The question: at which biaxial strain in the (100) plane does the minimum direct gap of AlInCu2O4 (P2/m) reach 1.384 eV, within 0.006 eV? Calculations with PBEsol+U in SIESTA answer it. The geometries come from an earlier relaxation with r2SCAN. Runs are available only at -1, -0.5, 0, +0.5 and +1 %.

The starting point is 0 %. There the value is 1.357 eV. We are below the target. To learn the direction, a second run is needed. At -0.5 % it gives 1.386 eV.

The target was 1.384 eV. This result lies within the tolerance, so we stop after two runs. Exactly 1.384 eV would correspond to about -0.466 %, interpolated between the runs.